## Finding the biaxial strain in the (001) plane that gives NbAlO4 (Imm2) a chosen volume per atom

For NbAlO4 (Imm2), we look for the biaxial strain in the (001) plane that gives a volume per atom of 17.20 Å³, to within 0.01 Å³. Each run is a PBE calculation in Quantum ESPRESSO. We can carry out runs at 0, +1, +2 and +3 % and at no other settings.

The first run, at 0 %, gives 17.01 Å³. So far the value is too low. Physics gives a clear hint here: stretching a crystal usually gives it more volume. Following that hint, we move to +1 % and obtain 17.08 Å³. By a straight-line estimate from the two latest runs, we need about +2.7 %. The closest setting is +3 %, which gives 17.20 Å³. The search is finished, since this value is close enough to 17.20 Å³. It took three runs.

For reference, every run from the steps above is collected in the following table, in the order in which it was made.

```
strain (%)  volume per atom (Å³)
0                          17.01
1                          17.08
3                          17.20
```